Locating the thickness of a film with (11-20) faces that yields a desired surface energy for Al3AsN2 (P3m1)

This section locates the thickness of a film with (11-20) faces at which the calculated surface energy of Al3AsN2 (P3m1) equals 0.62 J/m², within 0.02 J/m². All runs use PBEsol in VASP. The accessible settings are restricted to 4.9, 6.5, 8.2 and 9.8 Å.

At 6.5 Å, the initial calculation yields 0.69 J/m². The value is too high. To learn which way to move, a second run at 4.9 Å is made, giving 0.95 J/m². The last step went the wrong way, so 8.2 Å, on the other side, is next. It gives 0.62 J/m². This value falls inside the tolerance, which concludes the search.

The table below summarizes every run in chronological order.

```
thickness (Å)  surface energy (J/m²)
6.5                             0.69
4.9                             0.95
8.2                             0.62
```